Finding the biaxial strain in its plane that gives BiSbTe3 (single layer) the wanted ionisation energy

Using PBEsol in VASP 6.6.1, I search for the biaxial strain in its plane at which the ionisation energy of BiSbTe3 (single layer) equals 5.242 eV, within 0.010 eV. The settings at which I am able to carry out runs are 0, +1.5, +3 and +4.5 %.

A run at +4.5 % comes first, and it yields 5.426 eV.

At the extreme setting I started from, the result was too high. With just one direction left open, +1.5 % is next, and it gives 5.243 eV. This result lies within the tolerance of the target value, so no further run is needed.